A target formation energy among crystals of two elements

Which of 8 crystals of two elements has a formation energy of −2.443 eV/atom, within 0.090 eV/atom? We calculate the formation energy one candidate at a time with r2SCAN+rVV10 in the unnamed plane-wave code.

The table below lists the volume per atom for each candidate, taken from earlier calculations.

```
candidate          volume per atom (Å³)
V2O5 (P2_1/m)                      11.1
Rh2Ge (Pnma)                       13.8
CsH (rock salt)                    31.1
CdS (rock salt)                    20.0
BeI2 (Ibam)                        34.0
PbSe (Cmcm)                        28.4
SrO (zinc blende)                  21.5
CaO (CsCl type)                    12.1
```

Among crystals of two elements, a larger volume per atom has mostly gone with a higher formation energy in earlier results, and this guides which candidate we try.

We start with PbSe. Its formation energy comes out as −0.634 eV/atom. That result is too high, so a crystal with a smaller volume per atom comes next: Rh2Ge, whose volume per atom is 13.8 Å³. It gives −0.483 eV/atom. With Rh2Ge, the value moved the wrong way despite the guide, which shows that the volume per atom does not decide everything. We carry on. Because the last result was too high, V2O5, with a smaller volume per atom of 11.1 Å³, was calculated next and gave −2.490 eV/atom. This is the crystal we were looking for, so the search ends here.